The aim was to find the biaxial strain in the (100) plane at which the density of SnO2 (rutile) reached 6.82 g/cm³, within 0.01 g/cm³. This was answered with PET-MAD-S 1.6 calculations in UPET. Runs were possible only at the following settings: -0.75, 0, +0.75 and +1.5 %.

The first run, at 0 %, gave 6.90 g/cm³. The next setting, +0.75 %, was chosen on the side indicated by the fact that stretching a crystal usually lowers its density, as the value so far was too high. It gave 6.86 g/cm³. A straight line through the last two runs reached the target at about +1.50 %. The nearest setting available, +1.5 %, gave 6.82 g/cm³. The result fell within the tolerance, and no further runs were needed.